# Finding the pressure that gives GaAl3N4 (P-4m2) a chosen mean nearest-neighbour distance

The question is what pressure brings the mean nearest-neighbour distance of GaAl3N4 (P-4m2) to 1.860 Å, give or take 0.003 Å. It is settled by PBEsol+D3 calculations in GPAW 26.7.0. No setting other than 0, 5, 10, 15 and 20 GPa can be run.

Starting at 5 GPa, the value comes out at 1.886 Å. 10 GPa is tried next because the value so far is too high and pressure usually brings the atoms closer together. The result is 1.873 Å.

A straight line through the last two runs reaches the target at about 15.0 GPa. The nearest available setting, 15 GPa, gives 1.861 Å. That meets the target of 1.860 Å within the tolerance, so no further runs are needed.